**Selecting from crystals of space group R3 that contain oxygen by mean nearest-neighbour distance**

This section searches 9 crystals of space group R3 that contain oxygen for a mean nearest-neighbour distance of 2.097 Å, within 0.006 Å. Each candidate is calculated in turn with PBEsol in VASP 6.6.1. The following table gives the mean atomic mass of each candidate, known beforehand.

```
candidate	mean atomic mass (u)
Li2BiAsO6	39.38
ScTiRuBiO6	49.89
TiZn2SnO6	39.33
HfZn2PbO6	61.24
Na3LiNb4O12	31.98
MgCdSiGeO6	33.34
CsCdP3O6	39.48
Ga2InBiO6	55.92
TiPbBi2O6	76.90
```

Among crystals of space group R3 that contain oxygen, a higher mean atomic mass mostly goes with a larger mean nearest-neighbour distance. The search uses this to pick candidates.

A first calculation for Li2BiAsO6 yields a mean nearest-neighbour distance of 1.926 Å. This is below the target. The next crystal is HfZn2PbO6, whose mean atomic mass of 61.24 u is higher. It gives 2.020 Å. The result is too low. So the search turns to a higher mean atomic mass. The choice is TiPbBi2O6, at 76.90 u. Its result is 2.093 Å. This is within the tolerance. This crystal is the one sought.